Goal: among 15 crystals of four elements, find one with a band gap of 1.694 eV (tolerance 0.200 eV). Each candidate is calculated separately in VASP at the HSEsol level. All calculations start from structures relaxed with PBEsol. For each candidate the table gives the mean atomic mass, which is known beforehand.

| candidate | mean atomic mass (u) |
|---|---|
| VAgSeO (Pmm2) | 63.45 |
| Sc2BiBrO4 (P4/mmm) | 55.35 |
| Sr2ZrPbO6 (Amm2) | 56.97 |
| ScInAg2O4 (P-3m1) | 54.94 |
| BaSnP2O8 (C2/m) | 37.16 |
| YAgSO (Pmm2) | 61.21 |
| MgTiAl2O6 (R-3) | 22.21 |
| HfTiPb2O6 (P4mm) | 73.68 |
| CsKNiF6 (F-43m) | 38.30 |
| Mg4ZrSnO8 (F-43m) | 31.08 |
| ScTlSeS (P2_1/m) | 90.09 |
| BaSn2PbO6 (P4/mmm) | 67.79 |
| ScZnInO4 (R3m) | 41.31 |
| Y3BiS2O4 (Amm2) | 60.38 |
| TiSnPb2O6 (R3m) | 67.70 |

Among crystals of four elements, a higher mean atomic mass mostly goes with a smaller band gap, according to earlier results. The choice follows this.

For ScZnInO4, taken first, the band gap is 3.408 eV. The result is above target. Next comes YAgSO, whose mean atomic mass is higher at 61.21 u, and it gives 1.597 eV. It meets the target of 1.694 eV. This is the crystal sought.